This page records a search among 10 crystals that contain zirconium for a formation energy of −1.0188 eV/atom (tolerance 0.1000 eV/atom). Each candidate was calculated individually with LDA as implemented in GPAW 26.7.0. Values of the mean nearest-neighbour distance from earlier calculations are available for all candidates and are shown in the table.

<table>
<tr><th>candidate</th><th>structure</th><th>mean nearest-neighbour distance (Å)</th></tr>
<tr><td>Zr3Ag3Sn2</td><td>P4mm</td><td>2.88</td></tr>
<tr><td>ZrHfO4</td><td>I4_1/a</td><td>2.05</td></tr>
<tr><td>ZrNi2Si2</td><td>I4/mmm</td><td>2.35</td></tr>
<tr><td>KLaZr2O6</td><td>I-42m</td><td>2.17</td></tr>
<tr><td>Li5Zr2</td><td>R-3m</td><td>2.66</td></tr>
<tr><td>ZrAs</td><td>NiAs type</td><td>2.71</td></tr>
<tr><td>Zr2HfC3</td><td>I4/mmm</td><td>2.30</td></tr>
<tr><td>ZrTaSiGe</td><td>Pmm2</td><td>2.63</td></tr>
<tr><td>Zr2TiC3</td><td>I4/mmm</td><td>2.20</td></tr>
<tr><td>NaLaZr2O6</td><td>Fm-3m</td><td>2.20</td></tr>
</table>

In earlier results for crystals that contain zirconium, crystals with a larger mean nearest-neighbour distance have mostly shown a higher formation energy. This observation is used to choose among the candidates. For NaLaZr2O6, the first candidate, the calculated formation energy is −3.4110 eV/atom. As the result falls short of the target, the search moves to a larger mean nearest-neighbour distance. The next candidate, ZrTaSiGe (2.63 Å), yields −0.4268 eV/atom. The next candidate is ZrNi2Si2, selected for its smaller mean nearest-neighbour distance of 2.35 Å, since the previous value was too high. Its result is −0.9129 eV/atom. Linear estimate from the last two results: a mean nearest-neighbour distance of about 2.29 Å. The closest remaining candidate is Zr2HfC3, at 2.30 Å. It gives −0.9766 eV/atom. The result falls within the tolerance, so this crystal is the one that was looked for, and the search ends after four runs.